# A target band gap among crystals of space group C2/m

Which of 13 crystals of space group C2/m has a band gap of 2.16 eV, within 0.20 eV? We compute the band gap one candidate at a time with PBEsol in Quantum ESPRESSO. The geometries come from an earlier PBE relaxation.

Candidates and their mean atomic mass, known beforehand:

```json
[
  {"candidate": "LaNbPb2O6", "mean atomic mass (u)": 74.2},
  {"candidate": "Zr2Hf3N5", "mean atomic mass (u)": 78.8},
  {"candidate": "TaReSi4", "mean atomic mass (u)": 79.9},
  {"candidate": "Li2P3", "mean atomic mass (u)": 21.4},
  {"candidate": "IrTe2", "mean atomic mass (u)": 149.1},
  {"candidate": "NaLiCO3", "mean atomic mass (u)": 15.0},
  {"candidate": "La4Y2O9", "mean atomic mass (u)": 58.5},
  {"candidate": "Zn2P2O7", "mean atomic mass (u)": 27.7},
  {"candidate": "Si3SnO8", "mean atomic mass (u)": 27.6},
  {"candidate": "YSc9Ga2N12", "mean atomic mass (u)": 33.4},
  {"candidate": "Ba4ScNbSe8", "mean atomic mass (u)": 94.2},
  {"candidate": "Sb2AsPF", "mean atomic mass (u)": 73.7},
  {"candidate": "ZrSiSn2O8", "mean atomic mass (u)": 40.4}
]
```

For crystals of space group C2/m, earlier results mostly pair a higher mean atomic mass with a smaller band gap, and this guides the search.

Starting with Ba4ScNbSe8, the band gap comes out as 0.00 eV.

Too low. Next is ZrSiSn2O8, with the lower mean atomic mass of 40.4 u, giving 2.05 eV.

That is within tolerance. This crystal is the one looked for, and the search ends.